The aim is to find, among 12 crystals of four elements, one with a band gap of 2.935 eV (tolerance 0.100 eV). Each candidate is calculated in turn with optB88-vdW in CP2K. Structures were relaxed beforehand with LDA. Listed below is the mean atomic mass of each candidate, already known:

| candidate | structure | mean atomic mass (u) |
|---|---|---|
| Al2In2As3P | Pm | 67.4 |
| ZrHfMoN3 | P3m1 | 67.9 |
| Zr2HfWF12 | R-3m | 48.3 |
| HfSi4GeN8 | R3m | 34.0 |
| Mg2SiGeN4 | P2_1 | 25.7 |
| SiGeSn2N4 | Pmc2_1 | 49.3 |
| CsSc3Au2Te6 | C2/m | 118.9 |
| NaTi2BiO6 | P4mm | 42.4 |
| Zn2SiGeN4 | P2_1 | 35.9 |
| NaNbSeS | P-6m2 | 56.7 |
| Al2In2As3N | Pm | 65.3 |
| Sc3Al2InN6 | C2/m | 32.3 |

Earlier results show that, for crystals of four elements, the band gap is mostly smaller when the mean atomic mass is higher. This guides which candidate comes next.

First up is ZrHfMoN3: 0.000 eV. Since the value is too low, we pick Mg2SiGeN4 with its lower mean atomic mass (25.7 u) and obtain 3.763 eV. The last two results, joined by a straight line, suggest a mean atomic mass of roughly 35.0 u. The remaining candidate nearest to it, Zn2SiGeN4 at 35.9 u, yields 2.960 eV. The result is within tolerance, so this is the crystal sought, and the search ends after three runs.